The minimum direct gap of ZnAl6SiN8 (Pm) should come to 5.30 eV, within 0.02 eV. I search over the biaxial strain in the (010) plane, with HSE06@PBE in GPAW. The geometries come from an earlier PBE relaxation. My choice is limited to -1.5, -0.75, 0, +0.75 and +1.5 %.

The first run, at 0 %, gives 5.18 eV. The value is too low, and one run gives no direction. Second run at -0.75 %: 5.25 eV. A straight line through the last two runs reaches the target at about -1.29 %. The nearest setting available is -1.5 %, which gives 5.30 eV. That is within the tolerance, so I stop here.